Using tblite and GFN1-xTB, we look for the biaxial strain in the (001) plane at which the calculated mean nearest-neighbour distance of AlGa2As3 (Imm2) equals 2.4331 Å, allowing a deviation of 0.0010 Å. The set of possible settings is fixed: runs can be made at -1.6, -0.8, 0, +0.8 and +1.6 %, but not at any other value.

The first calculation, at 0 %, yields 2.4443 Å. Our current result is too high, and we know that stretching a crystal usually moves its atoms apart. This tells us which side of the range to search, and the next run, with -1.6 %, gives 2.4331 Å. This lies within the tolerance of the target, so the search ends here.